The target is a band gap of 1.29 eV, with a tolerance of 0.10 eV. There are 11 films with (010) faces to choose from. Each band gap comes from an r2SCAN calculation in VASP.

Previously calculated values of the mean nearest-neighbour distance are shown below. Each row is one candidate.

```
candidate        crystal structure    film  mean nearest-neighbour distance (Å)
HfPtSi(010)                   Pnma   7.8 Å                                2.512
HfTi4N5(010)                  Immm   6.4 Å                                2.085
TlBS3(010)                  P2_1/c   5.9 Å                                2.147
MgCd2Te2Se(010)                 Cm   6.7 Å                                2.645
MgSiN2(010)                 Pna2_1  16.2 Å                                1.800
HfO2(010)                   P2_1/c   5.2 Å                                1.962
Sr3As4(010)                   Fdd2   4.4 Å                                2.767
SiGeO4(010)                     Pc  21.2 Å                                1.646
NbAlO4(010)               P2_12_12   7.4 Å                                1.862
Ta2O5(010)                    Cmmm   6.6 Å                                1.927
MgZn2O3(010)                  Imm2  14.5 Å                                1.938
```

Earlier results for films with (010) faces show a trend. Those with a larger mean nearest-neighbour distance mostly have a smaller band gap. This trend guides the choice of candidates. For SiGeO4(010), the first candidate, the band gap is 3.53 eV. This is too high. So a crystal with a larger mean nearest-neighbour distance is next: TlBS3(010), with 2.147 Å. It gives 2.49 eV. A straight line through the last two results puts the target at a mean nearest-neighbour distance of about 2.725 Å. Of the crystals left, Sr3As4(010) comes nearest, with 2.767 Å. It gives 1.31 eV. This crystal reaches 1.29 eV within the tolerance. The search stops here.